The volume per atom of Nb2AsC (P6_3/mmc) should reach 14.16 Å³ within 0.04 Å³. The biaxial strain in the (0001) plane is varied to find the point. Method: r2SCAN, program: VASP 6.6.1. The available settings are -2.4, -1.2, 0, +1.2 and +2.4 %. No others can be run.

The search starts at 0 %, which gives 14.37 Å³.
Stretching a crystal usually gives it more volume. The value so far is too high. So −2.4 % is tried next. It gives 14.01 Å³.
By a straight line through the last two results, the target lies near −1.4 %. −1.2 % is the closest setting available. It yields 14.18 Å³.
This lies within the tolerance. The search ends.

Each run from the steps above is listed here. The order is the order of the runs.

| strain (%) | volume per atom (Å³) |
|---|---|
| 0 | 14.37 |
| −2.4 | 14.01 |
| −1.2 | 14.18 |